I want to find the strain along [110] under uniaxial stress at which LiLaV2O7 (I-4m2) has a minimum direct gap of 0.430 eV, within 0.005 eV. For this I use PBEsol in VASP. I can only run the calculation at 0, +1, +2 and +3 %, so I will restrict the search to these settings.

The first run, at 0 %, gives 0.496 eV. My first run used a setting at one end of the range, and the value came out too high. That leaves settings on one side only, so I try +2 % next, which gives 0.431 eV. The result lies within the tolerance of the target, so I am done after two runs.